We search 10 crystals that contain fluorine for one with a minimum direct gap of 5.18 eV, within 0.20 eV. Each candidate is calculated separately with PBE in VASP 6.6.1. The relaxed structures come from LDA.

We already have the mean atomic mass for each crystal, listed below.

```json
[
  {"candidate": "LiF (rock salt)", "mean atomic mass (u)": 13},
  {"candidate": "NaF (rock salt)", "mean atomic mass (u)": 21},
  {"candidate": "RbGaF4 (I-4m2)", "mean atomic mass (u)": 39},
  {"candidate": "CaHfO2F2 (R3m)", "mean atomic mass (u)": 48},
  {"candidate": "Ba2GaInO4F2 (I4/mmm)", "mean atomic mass (u)": 56},
  {"candidate": "MgZnF4 (Cmmm)", "mean atomic mass (u)": 28},
  {"candidate": "Ba2ScGaO4F2 (I4/mmm)", "mean atomic mass (u)": 49},
  {"candidate": "Cs2In2Br3F3 (R3m)", "mean atomic mass (u)": 79},
  {"candidate": "Cs2Ga2Br3F3 (R3m)", "mean atomic mass (u)": 70},
  {"candidate": "Cs2Al2Br3F3 (R3m)", "mean atomic mass (u)": 62}
]
```

For crystals that contain fluorine, those with a higher mean atomic mass mostly have a smaller minimum direct gap. We use this to choose the next candidate.

1. We start with Ba2GaInO4F2, which gives 1.58 eV.
2. The value is below the target. We move to a lower mean atomic mass and try NaF (21 u), which gives 6.82 eV.
3. The linear estimate is a mean atomic mass of about 32 u. The closest remaining candidate is MgZnF4, at 28 u, which gives 5.14 eV.

That is the crystal we were after. The search ends.